# Finding the strain along [001] under uniaxial stress that gives HfO2 (P4_2/nmc) a chosen volume per atom

The task: find the strain along [001] under uniaxial stress at which HfO2 (P4_2/nmc) has a volume per atom of 10.806 Å³, within 0.020 Å³. We calculate with PBEsol in Quantum ESPRESSO 7.5. We restrict the search to -2.4, -1.2, 0, +1.2 and +2.4 %, since these are the only settings at which a run is possible.

A first calculation at 0 % gives 10.896 Å³. The last value is too high, and stretching a crystal usually gives it more volume. So we step to -1.2 %, where the calculation returns 10.794 Å³.

After two runs, -1.2 % gives 10.794 Å³, which meets the target. Interpolating between the runs, we would reach exactly 10.806 Å³ at about -1.06 %.